I have 9 crystals that contain oxygen to choose from, and I want one with a Debye temperature of 666 K within 20 K. I compute the Debye temperature for one candidate at a time, with MACE-MPA-0 in MACE.

For each candidate, the volume per atom from earlier calculations is listed below.

\begin{tabular}{lr}
\hline
candidate & volume per atom (Å³) \\
\hline
TiSiSnO6 (P1) & 16.82 \\
TlCu7O4 (C2/m) & 14.91 \\
Ca2TiRuO6 (P4/mmm) & 11.95 \\
Hf2TiWO8 (C222) & 13.55 \\
KLi2CuO2 (I4mm) & 13.56 \\
Al2SiGeO7 (Cm) & 10.78 \\
MgZn2O3 (P3m1) & 12.32 \\
La2YAl3O9 (P4/mmm) & 10.83 \\
Mg2ZnCuO4 (P4/mmm) & 9.78 \\
\hline
\end{tabular}

Earlier results for crystals that contain oxygen show that those with a larger volume per atom mostly have a lower Debye temperature, and I used this to guide my choice.

The first candidate is Ca2TiRuO6, with a Debye temperature of 568 K. Since the result is too low, I moved to La2YAl3O9, whose volume per atom is smaller at 10.83 Å³. The result is 674 K. This crystal meets the target of 666 K, and I stopped the search here.